The task here is to find the strain along [1-100] under uniaxial stress at which the volume per atom of Co (hcp) comes to 10.79 Å³, within 0.01 Å³. We answer it by calculation with MACE-MPA-0 in MACE. Calculations are available only at the following settings: -2.4, -1.6, -0.8 and 0 %.

We begin at 0 % and obtain 10.86 Å³. It helps here to recall that stretching a crystal usually gives it more volume. The value obtained so far is too high, so the next run uses -0.8 %, on the side this indicates, and yields 10.83 Å³. The last two runs, joined by a straight line, point to roughly -1.87 %. At -1.6 %, the nearest available setting, the result is 10.80 Å³. This is close enough to the target, and no further run is needed.